**Screening crystals of space group P-43m that contain phosphorus for a target band gap**

To identify which of 8 crystals of space group P-43m that contain phosphorus has a band gap of 1.4 eV, within 0.1 eV, candidates are calculated singly with HSE06@PBE in GPAW 26.7.0. The calculations used structures previously relaxed with PBEsol.

Known values of mean atomic mass for all candidates are given below.

| candidate | mean atomic mass (u) |
|---|---|
| Ga4AsP3 | 55.84 |
| Li4Mg4AsP3 | 24.40 |
| KSrIn3P4 | 66.12 |
| In3BP4 | 59.90 |
| Ga3BP4 | 42.98 |
| LiPF4 | 18.98 |
| Al3BP4 | 26.96 |
| B4Sb3P | 54.94 |

In earlier results for crystals of space group P-43m that contain phosphorus, the band gap is mostly smaller when the mean atomic mass is higher. This relation is used to select the next candidate.

The first candidate is LiPF4, with a calculated band gap of 4.6 eV.

The value lies above the target, so KSrIn3P4, whose mean atomic mass is higher at 66.12 u, is calculated next. It gives 0.9 eV.

From a straight line through the last two results, the target corresponds to a mean atomic mass of about 59.75 u. The nearest candidate left is In3BP4, with 59.90 u. It gives 1.1 eV.

Drawing a straight line through the two latest results gives a mean atomic mass of roughly 50.57 u. Among the candidates left, B4Sb3P (54.94 u) is closest and gives 1.3 eV.

At 1.3 eV, the result for B4Sb3P meets the target. In total, four runs were made.